Among 12 crystals of space group I-4m2 that contain silver, one with a density of states near the Fermi level of 0.690 states/eV per atom is wanted, to within 0.030 states/eV per atom. The density of states near the Fermi level is obtained for each candidate in turn with PBE, using FLEUR MaX-R8.1. All crystal structures were relaxed beforehand with PBEsol.

The search is guided by the mean atomic mass, known for all candidates and given below.

\begin{tabular}{lr}
\hline
candidate & mean atomic mass (u) \\
\hline
TiGa2Ag & 74 \\
Cu2AgPt & 108 \\
CuAg2Sn & 99 \\
ErCoAgB2 & 71 \\
TiCu2Ag & 71 \\
TiAgRu2 & 89 \\
Cu2AgIr & 107 \\
TiAl2Ag & 52 \\
InAg2IN2 & 81 \\
Ag2PdPbO4 & 74 \\
AlCuAg2 & 77 \\
InCuAg2 & 99 \\
\hline
\end{tabular}

For crystals of space group I-4m2 that contain silver, previous results indicate that the mean atomic mass and the density of states near the Fermi level tend to move in opposite directions, a higher mean atomic mass mostly accompanying a lower density of states near the Fermi level. The next candidate is chosen with this in mind.

First, AlCuAg2 is calculated, giving a density of states near the Fermi level of 0.312 states/eV per atom.

Too low, so the search moves to a lower mean atomic mass. ErCoAgB2, at 71 u, yields 3.344 states/eV per atom.

Too high, so the search moves to a higher mean atomic mass. TiGa2Ag, at 74 u, yields 0.689 states/eV per atom.

The crystal sought has therefore been found, after three runs.